My question here is simple: what strain along [001] under uniaxial stress brings the volume per atom of Nb2O5 (Pmmn) to 14.413 Å³, give or take 0.020 Å³? To find out, I ran CHGNet 0.3.0 calculations in the chgnet package. I could only run the calculations at -2, -1, 0, +1 and +2 %, so the answer has to come from those settings.

I began with 0 %, which gives 14.622 Å³. So far the value was too high. It is well established that stretching a crystal usually gives it more volume, so the next setting to try was −2 %, and it gave 14.412 Å³. This is within the tolerance, so the search is over. An interpolation between the runs suggests that exactly 14.413 Å³ is reached near −1.99 %.